Finding the pressure that gives BP (zinc blende) a chosen volume per atom

We look for the pressure that brings the volume per atom of BP (zinc blende) to 10.607 Å³, within 0.060 Å³, using PBE+rVV10L calculations in VASP. The accessible settings are limited to 0, 5, 10 and 20 GPa.

A first run at 5 GPa yields 11.359 Å³. 10 GPa is chosen next, because the value is too high and pressure lowers the volume per atom. It gives 11.067 Å³. A linear estimate from the last two runs gives about 17.9 GPa. The next run uses the nearest setting, 20 GPa, and gives 10.572 Å³. The target 10.607 Å³ is met within the tolerance, and the search ends.